### Which of the crystals of space group P-4m2 that contain carbon has the transverse speed of sound we want

Among 10 crystals of space group P-4m2 that contain carbon, we want the one that reaches a transverse speed of sound of 2.581 km/s, within 0.200 km/s. We compute the transverse speed of sound with PBE in VASP 6.6.1, one crystal after another.

Here is the mean atomic mass for all the candidates, known before we begin:

```
candidate  mean atomic mass (u)
HfSiC2                     57.6
SiC3                       16.0
GeSiC2                     31.2
SnC3                       38.7
Si3C                       24.1
Ge3C                       57.5
TaSiC2                     58.3
SiGeC6                     21.6
GeC3                       27.2
NbSiC2                     36.3
```

Among crystals of space group P-4m2 that contain carbon, a higher mean atomic mass mostly goes with a lower transverse speed of sound, judging by earlier results. That guides our choice here.

1. We start with GeC3, and its transverse speed of sound comes out at 6.604 km/s.
2. That lands too high. We choose HfSiC2, which has a higher mean atomic mass of 57.6 u, and get 2.452 km/s.

This crystal meets 2.581 km/s, and we need to look no further.